The biaxial strain in the (0001) plane is sought at which FeCO3 (R-3c) has a volume per atom of 9.29 Å³ within 0.01 Å³. Each run is a PBEsol calculation in VASP 6.6.1. Calculations are available only at -1.6, -0.8, 0, +0.8 and +1.6 %.

At 0 %, the first result is 9.40 Å³. With the value too high and given that stretching a crystal usually gives it more volume, the next run uses -0.8 %. It gives 9.34 Å³.

A linear estimate from the last two runs puts the target near -1.47 %. The closest setting available is -1.6 %, which gives 9.29 Å³. The result is within the tolerance, so the search stops here, after three runs.